Among 8 crystals that contain carbon, the question is which has a density of 4.333 g/cm³, within 0.300 g/cm³. To answer it, candidates are calculated in turn with r2SCAN in VASP. The following table gives the known mean atomic mass of every candidate.

| candidate | structure | mean atomic mass (u) |
|---|---|---|
| VSi4C5 | R3m | 22.3 |
| Hf3VC2N2 | R3m | 79.8 |
| Nb2CN | P4/nmm | 53.0 |
| ZrHf4CN4 | Imm2 | 87.3 |
| ScTaC2 | Pmmn | 62.5 |
| Zr5C2N3 | C2/m | 52.2 |
| HfVWC3 | P3m1 | 74.9 |
| TiVC | P3m1 | 36.9 |

To choose among the candidates, we use what earlier results for crystals that contain carbon show: a higher mean atomic mass mostly comes with a higher density. The first candidate is Nb2CN, with a density of 7.994 g/cm³. Because this is too high, we try TiVC, which has a lower mean atomic mass (36.9 u), and obtain 5.180 g/cm³. That is too high, so the next candidate has a lower mean atomic mass: VSi4C5, with 22.3 u. It gives 3.489 g/cm³. The search stops here without a result. Applied to the results so far, the rule used in this search narrows the mean atomic mass of the wanted crystal to the interval from 22.3 u to 36.9 u. No untried candidate lies in that interval. The closest computed value is 3.489 g/cm³, which is that of VSi4C5.